We search for the biaxial strain in the (010) plane that brings the mean nearest-neighbour distance of Sc3AlGaN5 (Imm2) to 2.161 Å, within 0.001 Å, using MACE-MPA-0 calculations in MACE. Only the settings 0, +0.75, +1.5 and +2.25 % are accessible to the calculations.

Starting at +2.25 %, the result is 2.166 Å.

The result so far is too high. The search continues on the side indicated by the fact that stretching a crystal usually moves its atoms apart, with +0.75 % giving 2.154 Å.

The last two runs, joined by a straight line, point to about +1.63 %. The nearest setting, +1.5 %, gives 2.161 Å.

With the target of 2.161 Å met within tolerance, no further run is needed. The search took three runs.